**Search over pressure for a target lattice parameter a in Ti2AlBiO6 (P4/mmm)**

At which pressure does the lattice parameter a of Ti2AlBiO6 (P4/mmm) come to 3.8728 Å, within 0.0040 Å? We answer this with PBEsol runs in VASP 6.6.1. The only settings we can calculate are 0, 2.5, 5, 7.5 and 10 GPa.

First run at 0 GPa: 3.8843 Å. The current value is too high. Because pressure usually shortens the lattice parameters, the search continues with 5 GPa and gets 3.8490 Å. A straight line through the last two runs reaches the target at about 1.6 GPa. The nearest available setting is 2.5 GPa, and it gives 3.8660 Å. The available settings offer no match. 0 GPa and 2.5 GPa are neighbours whose results enclose 3.8728 Å, and both miss it by more than the tolerance. The nearest is 2.5 GPa, which gives 3.8660 Å, and a straight line between the results crosses the target near 1.6 GPa.